**The mean nearest-neighbour distance as a search criterion across crystals of space group R-3m**

Target: a mean nearest-neighbour distance of 2.284 Å, within 0.040 Å. Candidates: 15 crystals of space group R-3m. Method: PET-MAD-S 1.6 in UPET, one candidate per run. We already know the mean atomic mass of all candidates. The table shows it.

| candidate | mean atomic mass (u) |
|---|---|
| Pb4SeS3 | 125.5 |
| Si3Ge2 | 45.9 |
| Hf2Al4C5 | 47.7 |
| SrCaF4 | 33.9 |
| Ti4MoC5 | 34.7 |
| GeBi2Te2Se2 | 129.1 |
| TaNbCN | 75.0 |
| Hf8C5 | 114.5 |
| NaLiSb2F12 | 31.3 |
| ScAl2GaN4 | 28.1 |
| CaCN2 | 20.0 |
| Sc2Nb2CN3 | 41.2 |
| GaInP2 | 61.6 |
| YScN2 | 40.5 |
| SiGe3 | 61.5 |

The choice follows a trend from earlier results for crystals of space group R-3m: where the mean atomic mass is higher, the mean nearest-neighbour distance is mostly larger.

The search begins with CaCN2, which gives 1.539 Å. Since the value is too low, we try TaNbCN. Its mean atomic mass of 75.0 u is higher. The result is 2.198 Å. Since this is too low, a crystal with a higher mean atomic mass is taken next: Hf8C5, with a mean atomic mass of 114.5 u, which gives 2.267 Å. This is the crystal sought. In total, three runs were made.